Finding the pressure that gives TiNbO4 (P-4m2) the wanted lattice parameter a

For TiNbO4 (P-4m2), we want the pressure at which its lattice parameter a equals 3.4711 Å within 0.0020 Å. Runs with PBE in VASP settle this. The settings available for the runs were 0, 2.5, 5 and 7.5 GPa, and no others.

Starting with 0 GPa, we get 3.4810 Å. The value so far is too high. Since pressure usually shortens the lattice parameters, the next setting should lie on the side that corrects this, so we try 2.5 GPa, which gives 3.4704 Å. Since the result now agrees with the target within the tolerance, no further runs are needed. Between the runs, an interpolation gives about 2.33 GPa for exactly 3.4711 Å.